Finding the biaxial strain in the (010) plane that gives Al2Ga2SbAs2P (Aem2) the wanted band gap

We want to know at what biaxial strain in the (010) plane the band gap of Al2Ga2SbAs2P (Aem2) comes to 0.50 eV, give or take 0.03 eV. To find out, we run PBEsol in VASP 6.6.1. The settings we are able to run are -4.5, -3, -1.5 and 0 %, and no others.

Starting at -3 %, we obtain 0.28 eV. Since the value is too low and one run gives no direction, we try 0 % next, which gives 0.63 eV. A straight line through the last two runs reaches the target at about -1.1 %. The nearest setting available is -1.5 %, which gives 0.51 eV. The result lies within the tolerance, which completes the search.